So here's the problem: for HgF2 (fluorite), what pressure gives a maximum zone-centre phonon frequency without LO shift of 252.6 cm⁻¹, to within 2.0 cm⁻¹? We'll work it out with PBEsol calculations in Quantum ESPRESSO 7.5. Runs exist for 0, 2.5, 5 and 10 GPa. Those are the only settings we can pick from.

The first run, at 0 GPa, gives 230.9 cm⁻¹.

So the opening run was at the edge of the range, and it gave too low a value. There is no room to go further out, which means every remaining candidate is on one side. We take 2.5 GPa next and get 242.8 cm⁻¹.

A linear estimate from the last two points puts the target near 4.6 GPa. So we go to 5 GPa, the closest available setting, and get 253.8 cm⁻¹.

This is close enough to the target of 252.6 cm⁻¹, and we can stop.

Here are all the runs described above, in the order they were made.

| pressure (GPa) | max. phonon at Γ, no LO shift (cm⁻¹) |
|---|---|
| 0 | 230.9 |
| 2.5 | 242.8 |
| 5 | 253.8 |